Target: a maximum atomic spin moment of 1.009 μB, within 0.100 μB, among 15 crystals that contain nickel. Each candidate is calculated separately with r2SCAN+rVV10 in the unnamed code. Table: mean nearest-neighbour distance of the candidates, from earlier calculations.

| candidate | structure | mean nearest-neighbour distance (Å) |
|---|---|---|
| Mn6AlNi | Pm-3 | 2.4698 |
| NbNiO4 | P2/c | 1.8839 |
| Ga2Ni9Ge | P-3m1 | 2.4858 |
| MnNi2Sn | Heusler | 2.5965 |
| NiAsO4 | I4_1md | 1.8142 |
| Fe7Ni | Fm-3m | 2.5539 |
| Fe2Ni | antifluorite | 2.3623 |
| PrNi2Si2 | I4/mmm | 2.4711 |
| NiAuF6 | P3 | 1.9402 |
| Fe2NiPt5 | I4/mmm | 2.6959 |
| BaNi3O4 | Cmmm | 1.9669 |
| Mn2Fe2Ni5Pt | P4mm | 2.4901 |
| FeNi3 | Cu3Au type | 2.4762 |
| NiH2O2 | C2/m | 1.1843 |
| NiBr2 | R-3m | 2.5360 |

The selection uses a trend seen in earlier results for crystals that contain nickel: a larger mean nearest-neighbour distance mostly comes with a larger maximum atomic spin moment. First, Mn6AlNi is calculated, giving 3.648 μB. Too high. Moving to a smaller mean nearest-neighbour distance, NiAsO4 (1.8142 Å) is calculated next and gives 0.996 μB. With a deviation from 1.009 μB inside the tolerance, this crystal is the one sought.